Which share of Ga replaced by Al gives Ga2SbAs (R3m) a density of 5.24 g/cm³? The tolerance is 0.07 g/cm³. Runs with r2SCAN in VASP 6.6.1 settle this. The permitted settings are 0, 12.5, 62.5, 75 and 100 %. Runs at other settings are not possible.

The first run, at 62.5 %, gives 4.50 g/cm³. This is too low. One run does not show which way to go. A second run at 12.5 % gives 5.24 g/cm³. This is close enough to the target. No further runs are needed.